Let us find the biaxial strain in the (100) plane at which Al3In2P5 (Imm2) reaches a strain normal to the plane of −1.3 %, to within 0.2 %. We try settings one at a time, calculating each with tblite at the GFN1-xTB level. The available settings are limited to -2, -1, +1 and +2 %.

We start at −1 %. The result is 0.8 %.
With the result too high, we use a piece of physics: a crystal that is stretched in a plane usually gets thinner across it. That puts the next setting at +2 %, and the calculation gives −1.4 %.
That is close enough to the target of −1.3 %, and we can stop.
Interpolated between the calculated points, the exact value of −1.3 % falls near +1.86 %.